We seek, among 10 crystals of two elements, a crystal with an elastic constant C12 of 132 GPa to within 4 GPa. Each candidate is calculated in turn with CHGNet 0.3.0, using the chgnet package. Earlier calculations provide the mean nearest-neighbour distance for every candidate, as collected below.

| candidate | mean nearest-neighbour distance (Å) |
|---|---|
| Al2Au (antifluorite) | 2.622 |
| MgSc (CsCl type) | 3.099 |
| PtSn2 (fluorite) | 2.822 |
| SnO2 (P4_2/mnm) | 2.090 |
| Y2C (R-3m) | 2.479 |
| NbSi2 (P6_222) | 2.586 |
| YBi (rock salt) | 3.174 |
| In2O3 (R-3c) | 2.153 |
| Be5Pt (F-43m) | 2.234 |
| MgS (rock salt) | 2.614 |

Earlier results for crystals of two elements show that those with a larger mean nearest-neighbour distance mostly have a lower elastic constant C12. This guides the choice among the candidates. Taking MgSc as the first candidate, we obtain an elastic constant C12 of 29 GPa. To raise the result, a crystal with a smaller mean nearest-neighbour distance is chosen, namely Be5Pt at 2.234 Å, and it yields 129 GPa. The value lies within the tolerance, so this is the crystal the search was meant to find.